Calculations with PET-OMat-S in UPET 0.3.1, one candidate at a time, look for a maximum zone-centre phonon frequency without LO shift of 711.7 cm⁻¹ within 20.0 cm⁻¹ among 11 crystals that contain aluminium. The volume per atom of the candidates, from earlier calculations:

```
candidate           volume per atom (Å³)
Cr5AlSi4 (P4/mmm)                  12.46
La2ScAlO6 (I4/m)                   12.26
Al2GaB2N5 (R3m)                     9.01
Al4AgPd (P4/mmm)                   18.49
Al4CuAu (I422)                     16.34
LaCeAl2Sn2 (P-6m2)                 26.19
Li3Al2Pd3 (Pmm2)                   14.38
Al5CoNi (R3m)                      14.09
AlWN2 (P3m1)                       11.23
Al3Cu3Ru4 (Cm)                     13.29
HfTaAl3C4 (P-6m2)                  11.55
```

The search is guided by earlier results for crystals that contain aluminium: where the volume per atom is larger, the maximum zone-centre phonon frequency without LO shift is mostly lower.

The first candidate, Cr5AlSi4, gives 321.1 cm⁻¹. Since the target is undershot, the next candidate is Al2GaB2N5, whose volume per atom is smaller at 9.01 Å³, and it returns 1149.1 cm⁻¹. A straight line through the last two results puts the target at a volume per atom of about 10.83 Å³. Nearest among those left is AlWN2 (11.23 Å³), giving 758.6 cm⁻¹. Linear estimate: volume per atom of about 11.50 Å³. Closest remaining candidate HfTaAl3C4 (11.55 Å³) gives 824.8 cm⁻¹. Against the rule of thumb, the result for HfTaAl3C4 moved away from the target. Volume per atom alone does not decide it. Search continues. To bring the value down, we pick a crystal with a larger volume per atom: La2ScAlO6, at 12.26 Å³. This gives 717.6 cm⁻¹. Match found after five runs: this crystal meets 711.7 cm⁻¹ within tolerance.